## Selecting among crystals of space group R-3m by volume per atom

This search covered 13 crystals of space group R-3m and sought a volume per atom of 32.0 Å³, within 0.9 Å³. Each candidate was calculated individually with SevenNet-0 using SevenNet.

The following table contains the mean atomic mass of all candidates, which was known in advance.

| candidate | mean atomic mass (u) |
|---|---|
| Sb | 121.8 |
| MnCuTe2 | 93.4 |
| CuAuO2 | 73.1 |
| HfSnO4 | 60.2 |
| LiGaO2 | 27.2 |
| Co2Ni2RuSi10 | 41.1 |
| LiHF2 | 11.5 |
| NiCu | 61.1 |
| Sc6InN7 | 34.5 |
| Ge2SeS | 64.1 |
| TlBiTe2 | 167.1 |
| PtPbF6 | 64.5 |
| Co3Sn2Se2 | 81.7 |

Candidates were chosen according to earlier findings for crystals of space group R-3m, in which a higher mean atomic mass mostly accompanied a larger volume per atom.

The calculation for PtPbF6, the first candidate, yielded 14.3 Å³.

As the result was too low, TlBiTe2 followed, with a higher mean atomic mass of 167.1 u. It gave 36.4 Å³.

The result exceeded the target, so a candidate with a lower mean atomic mass was calculated next. For Sb, with 121.8 u, the result was 32.1 Å³.

This crystal was accordingly the one sought, and no further candidates were examined after three runs.